At which thickness of a film with (001) faces does the mean nearest-neighbour distance of ScP (rock salt) come to 2.6120 Å, within 0.0008 Å? Runs with PBE in Quantum ESPRESSO 7.5 were made to find out. No runs were possible between or beyond the listed settings, which were 8, 10.6, 13.3 and 15.9 Å.

The first run, at 10.6 Å, gave 2.6170 Å. The result exceeded the target, but a single run gave no direction. A second run at 8 Å gave 2.6123 Å. That met the target of 2.6120 Å within the tolerance, so the search stopped.